The mean nearest-neighbour distance of MgGeN2 (R-3m) depends on the strain along [0001] under uniaxial stress. We look for the strain along [0001] under uniaxial stress that gives 2.121 Å, within 0.001 Å. For this we run PBE calculations in SIESTA. The calculations can be done only at -0.8, 0, +0.8 and +1.6 %.

At 0 %, the first run gives 2.118 Å. The last result was too low. The next step follows from the fact that stretching a crystal usually moves its atoms apart. We therefore try +1.6 %. The run gives 2.125 Å.

A straight line through the last two runs reaches the target at about +0.69 %. The nearest available setting is +0.8 %. It gives 2.121 Å. This result matches 2.121 Å within the tolerance. So the search is complete.